Take RbBr (rock salt). We change its biaxial strain in the (001) plane until the minimum direct gap is 4.411 eV, within 0.007 eV. The calculations are PBE, done in Elk 10.4.9. The atoms were not relaxed in these runs. That step had been done before, with PBEsol. There are runs at -1, 0, +1 and +2 %. Those are the only settings we can use.

Start with 0 %. The value comes out at 4.376 eV. That is too low. One run does not tell us which way to go, so we try +2 %. It gives 4.270 eV. From a straight line through the last two runs, the target sits at roughly −0.7 %. Running at −1 %, the closest option, gives 4.415 eV. This is close enough to 4.411 eV. We are done, after three runs.

Here are all the runs from above, in the order they were made.

\begin{tabular}{lr}
\hline
strain (\%) & minimum direct gap (eV) \\
\hline
0 & 4.376 \\
2 & 4.270 \\
-1 & 4.415 \\
\hline
\end{tabular}